# Finding the pressure that gives BaClF (half-Heusler) a chosen minimum direct gap

The task is to find the pressure at which BaClF (half-Heusler) has a minimum direct gap of 5.969 eV, within 0.030 eV, using LDA in VASP. The choice is limited to 0, 2, 4 and 8 GPa, since runs are possible only there.

The first run, at 0 GPa, gives 5.817 eV.

Too low at the end of the range: the first run leaves only one side to search. Running 4 GPa next gives 6.119 eV.

A straight line through the last two runs reaches the target at about 2.0 GPa. The nearest available setting, 2 GPa, gives 5.979 eV.

That lies close enough to the target of 5.969 eV, and the search stops here.